# Biaxial strain in the (001) plane as a handle on the maximum zone-centre phonon frequency without LO shift of BP (zinc blende)

Using PET-OMat-S in UPET 0.3.1, we vary the biaxial strain in the (001) plane for BP (zinc blende) until its maximum zone-centre phonon frequency without LO shift comes to 782.48 cm⁻¹, within 1.00 cm⁻¹. We can run the calculations at 0, +0.75, +1.5 and +2.25 %, and at no other settings.

At 0 %, the first result is 798.04 cm⁻¹.

An extreme setting was used first, and the result was too high. The remaining candidates all lie on one side of it. Next is +0.75 %, with a result of 791.45 cm⁻¹.

A linear estimate from the last two runs puts the target near +1.77 %. We run at +1.5 %, the closest setting available, and get 783.00 cm⁻¹.

This meets the target of 782.48 cm⁻¹ within the tolerance, so no further runs are needed. In total the search took three runs.